This section describes a search for the strain along [110] under uniaxial stress that brings the uniaxial stress of CdS (zinc blende) to -1.011 GPa, within a tolerance of 0.100 GPa. All runs used PBEsol in SIESTA. Only the settings -2, -1, +1 and +2 % are accessible in these calculations.

The first run, at +1 %, gives 0.515 GPa. Our value is too high. We know that more stretching needs more tensile stress, so the next setting to try is -2 %, and it yields -1.022 GPa. The result falls within the tolerance, which completes the search after two runs. Interpolation between the runs suggests that the value equals -1.011 GPa at about -1.98 %.